Search over share of N replaced by Se for Hf3NbN4 (Pm-3m). Goal: distance to the site's neighbours 2.97 Å ± 0.04 Å. Each run uses PET-MAD-S 1.6 in UPET. The available settings are limited to 0, 6.25, 12.5 and 25 %.

At 6.25 % the result is 2.52 Å. This is below the target. To find which way to go, a second run follows at 12.5 %. It gives 2.53 Å. Right direction, too short a step. The next run, at 25 %, gives 2.96 Å. This meets the target of 2.97 Å within tolerance, so no further runs are needed.